Locating the strain along [111] under uniaxial stress at which SiO2 (Fd-3m) reaches a target transverse strain

Using VASP 6.6.1 with PBEsol, we locate the strain along [111] under uniaxial stress at which SiO2 (Fd-3m) reaches a transverse strain of 0.697 % to within 0.060 %. The available settings are limited to -2.4, -1.2, +1.2 and +2.4 %.

We start at -1.2 % and obtain 0.327 %. So far the result is too low. From physics, a crystal that is stretched in one direction usually shrinks across it. This points to -2.4 %, and the run gives 0.657 %. This value is within the tolerance, which ends the search.